The task is to find the strain along [110] under uniaxial stress at which the volume per atom of Al3InAs4 (P-43m) reaches 24.942 Å³, within 0.010 Å³. We answer it with PBE calculations in VASP 6.6.1. Here the available settings are -1, -0.5, 0, +0.5 and +1 %, and results exist for no others.

A first calculation at 0 % yields 24.887 Å³. We know that stretching a crystal usually gives it more volume. With the value so far too low, this tells us to continue with +0.5 %, and that run yields 24.948 Å³.

This is within the tolerance, so the search ends here after two runs. An interpolation between the runs puts exactly 24.942 Å³ at roughly +0.451 %.